We ask at which biaxial strain in the (0001) plane the volume per atom of Cr2AlC (P6_3/mmc) reaches 11.245 Å³, within 0.030 Å³, and answer this with PBE calculations in VASP. Runs are available at -2, -1, 0, +1 and +2 % and at no other settings.

A first run at −2 % returns 10.780 Å³.

The value so far is too low. Since stretching a crystal usually gives it more volume, the next run moved to 0 %, which gave 11.093 Å³.

From a straight line through the last pair of results, the target should be reached near +1.0 %. The nearest setting available to us is +1 %, and it yields 11.247 Å³.

This meets the target of 11.245 Å³ within the tolerance, which concludes the search.

For reference, every run discussed so far is collected below in the order it was made.

```
strain (%)  volume per atom (Å³)
−2                        10.780
0                         11.093
1                         11.247
```